Which biaxial strain in the (0001) plane brings the mean nearest-neighbour distance of ScTaInC (P6_3mc) to 2.406 Å? We accept anything within 0.001 Å. To find out, we run PET-OMAD-S in UPET. There are runs at -1.6, -0.8, 0, +0.8 and +1.6 %. Those are the only settings we can use.

First try: 0 %. That gives 2.401 Å. Right now we are too low. From physics, stretching a crystal usually moves its atoms apart. So the next run should use +1.6 %. That run gives 2.413 Å. Draw a straight line through the last two runs. It hits the target at about +0.67 %. The nearest setting we can use is +0.8 %, and it gives 2.407 Å. This meets the target 2.406 Å within the tolerance. No more runs are needed.

Here are all the runs from above, in the order they were made.

| strain (%) | mean nearest-neighbour distance (Å) |
|---|---|
| 0 | 2.401 |
| 1.6 | 2.413 |
| 0.8 | 2.407 |